We look for the pressure that brings the band gap of Mg2ZnCdO4 (R-3m) to 2.32 eV, allowing a deviation of 0.02 eV. Each run uses N12 in VASP. Runs are possible at 0, 5, 10 and 15 GPa and at no other setting.

A first run is made at 5 GPa, and it gives 2.19 eV. The first result falls short of the target. A second point is needed to see the direction, so we calculate at 10 GPa and get 2.31 eV. This meets the target of 2.32 eV within the tolerance, and the search ends.